This search asks at which biaxial strain in the (001) plane GeSnSeS (Pm) reaches a minimum direct gap of 1.14 eV, within 0.01 eV. The unnamed code with r2SCAN+rVV10 supplies the values. Only the settings -1.5, 0, +1.5 and +3 % are available for a run, and the search stays within them.

A first run at 0 % returns 1.12 eV.

This is too low, and a single run does not show which way to go. A second run at +1.5 % gives 1.17 eV.

The target of 1.14 eV lies between the results for 0 % and +1.5 %, two neighbouring settings, but neither result falls within the tolerance. The closest is 0 %, with 1.12 eV. A straight line between the two results reaches the target at about +0.6 %.